Setting the volume per atom of Ti3NbSi2Ge2 (Pm) by adjusting the biaxial strain in the (001) plane

Using PET-MAD-S 1.6 in UPET 0.3.1, I searched for the biaxial strain in the (001) plane at which Ti3NbSi2Ge2 (Pm) has a volume per atom of 15.430 Å³, within 0.040 Å³. Runs were only possible at -1.5, 0, +1.5 and +3 %, so the answer is limited to those points.

The first run, at +1.5 %, gives 16.033 Å³.

The value so far is too high. Since stretching a crystal usually gives it more volume, the next setting to try is −1.5 %, which gave 15.429 Å³.

With that, the target is met within tolerance and no further runs are needed.